## Search for an elastic constant C13 target among crystals of space group P3m1 that contain bismuth

Target: elastic constant C13 = 6 GPa ± 1 GPa. Candidates: 8 crystals of space group P3m1 that contain bismuth. Method: PBEsol in GPAW 26.7.0, one candidate per run.

The table lists the mean nearest-neighbour distance of each candidate as obtained in earlier calculations.

| candidate | mean nearest-neighbour distance (Å) |
|---|---|
| CaMg2BiAs | 2.82 |
| Al2InBi3 | 2.77 |
| Al3Bi2As | 2.60 |
| Al3BiSbAs | 2.58 |
| AlInBiP | 2.51 |
| NaLi5Bi2 | 2.83 |
| Ga2BiAs | 2.54 |
| B3BiSbAs | 2.17 |

The choice is guided by earlier results for crystals of space group P3m1 that contain bismuth, in which a larger mean nearest-neighbour distance was mostly accompanied by a lower elastic constant C13.

B3BiSbAs is calculated first. Its elastic constant C13 is 36 GPa.

Since the value lies above the target, NaLi5Bi2 is chosen for its larger mean nearest-neighbour distance of 2.83 Å. It yields 6 GPa.

The tolerance is met, and this crystal is the one looked for. The search took two runs.